The question is at which biaxial strain in the (001) plane the in-plane stress of TaNbO5 (Pm) reaches 8.04 GPa, within 0.80 GPa. I answer it with PET-MAD-S 1.6 calculations in UPET. Keep in mind that the setup allows -2, -1, +1 and +2 % and nothing else.

I start at -2 % and get -6.96 GPa. So far the value comes out too low. I choose -1 % next because more stretching needs more tensile stress, and it gives -3.83 GPa. From the last two runs, a linear estimate gives about +2.8 %. The nearest available setting is +2 %, and there I get 8.18 GPa. That is within the tolerance, and the search stops here.